At which pressure does CoNi2Cu2 (R3m) have a maximum atomic spin moment of 1.533 μB, within 0.005 μB? Calculations with PBEsol in the unnamed plane-wave code provide the answer. Runs exist for 0, 5, 10 and 15 GPa and for no other settings, so the question has to be answered on this grid.

At 0 GPa, the starting point, the result is 1.634 μB. Since the first run, made at the end of the range, gave a value that was too high, every setting that could lower it lies on the same side. We take 10 GPa next and find 1.560 μB.

From a straight line through the two latest points, the target should lie near 13.6 GPa. The closest setting available, 15 GPa, yields 1.531 μB. This result is close enough to the target of 1.533 μB, and the search stops after three runs.